For Cs2MnSnTe4 (Fddd), the density depends on the strain along [010] under uniaxial stress. Runs with PBE in VASP are used to find where it equals 4.41 g/cm³, within 0.01 g/cm³. Calculations can be run only at the settings 0, +1.2, +2.4 and +3.6 %.

We begin at +3.6 %. The result is 4.38 g/cm³. The value so far is too low. It is known that stretching a crystal usually lowers its density. The next setting is therefore +2.4 %, on the side this points to. It gives 4.41 g/cm³. This value is close enough to the target of 4.41 g/cm³. No further run is needed.